Which biaxial strain in the (010) plane gives ZrTaMn (Imma) a density of 10.94 g/cm³, to within 0.02 g/cm³? PET-OMAD-S runs in UPET settle this. Runs are possible only at the following settings: -3, -2, -1 and 0 %.

The search starts at -3 %, which gives 11.21 g/cm³. The result so far is too high. As stretching a crystal usually lowers its density, the search moves to -2 %, which yields 11.08 g/cm³. A linear estimate from the last two runs gives about -0.9 %. The next run uses the nearest setting, -1 %, and gives 10.95 g/cm³. The target 10.94 g/cm³ is met within the tolerance, and the search ends.

The table lists every run, in order of execution.

| strain (%) | density (g/cm³) |
|---|---|
| -3 | 11.21 |
| -2 | 11.08 |
| -1 | 10.95 |